**The biaxial strain in the (0001) plane needed for a set minimum direct gap of Zn3SeS2 (P3m1)**

At which biaxial strain in the (0001) plane does the minimum direct gap of Zn3SeS2 (P3m1) reach 1.41 eV, within 0.01 eV? Answered by PBEsol calculations in VASP. Runs are possible only at -4.5, -3, -1.5 and 0 %.

The first setting, -4.5 %, gives 1.29 eV.

With the first run at an end of the range and its value too low, only one direction is left. Running -1.5 % gives 1.47 eV.

A straight line through the last two runs reaches the target near -2.5 %. The nearest available setting is -3 %, which gives 1.41 eV.

This lies within tolerance. No further runs are needed.